## On the biaxial strain in the (001) plane at which SiGe (P2_1/m) attains a set strain normal to the plane

Sought: the biaxial strain in the (001) plane at which the strain normal to the plane of SiGe (P2_1/m) reaches 0.6 %, within 0.1 %. This is answered by calculations with PBEsol in VASP 6.6.1. Only the settings -2.4, -1.2, +1.2 and +2.4 % can be used for runs.

The search begins at -2.4 %, which gives 1.5 %.

So far the result is too high. It is known that a crystal that is stretched in a plane usually gets thinner across it. The next setting was therefore +1.2 %, which gave -0.6 %.

A straight line through the last two runs reaches the target at about -0.9 %. The nearest available setting, -1.2 %, gives 0.6 %.

This result lies within the tolerance, so no further runs are needed. Total: three runs.